The question addressed here is which of 11 crystals of space group Cmmm reaches a formation energy of -1.97 eV/atom, with a tolerance of 0.09 eV/atom. It is answered by calculating the formation energy with PBEsol in CP2K 2026.2, candidate by candidate. The mean nearest-neighbour distance of each candidate is known from earlier calculations and is listed below.

\begin{tabular}{lr}
\hline
candidate & mean nearest-neighbour distance (Å) \\
\hline
NbWO4 & 1.98 \\
TaRuO4 & 1.99 \\
Ba4BiSb & 3.58 \\
NbSbO4 & 2.04 \\
AuSn & 3.04 \\
MoSiGe & 2.63 \\
Ta3WSe8 & 2.52 \\
Hf2TaN & 2.18 \\
Ta3WO8 & 1.99 \\
NbCo2Mo & 2.62 \\
Ta3WS8 & 2.39 \\
\hline
\end{tabular}

Among crystals of space group Cmmm, earlier results indicate that a larger mean nearest-neighbour distance mostly goes with a higher formation energy. The choice of candidates follows this trend. The search begins with MoSiGe, for which the calculated formation energy is -0.37 eV/atom. Too high, so NbWO4 is tried next, with a smaller mean nearest-neighbour distance of 1.98 Å. Its result is -2.28 eV/atom. From the last two results, a linear estimate suggests a mean nearest-neighbour distance of about 2.09 Å. The nearest candidate still available is NbSbO4, with a mean nearest-neighbour distance of 2.04 Å. It returns -1.92 eV/atom. This is close enough to the target of -1.97 eV/atom, and the search concludes with this crystal after three runs.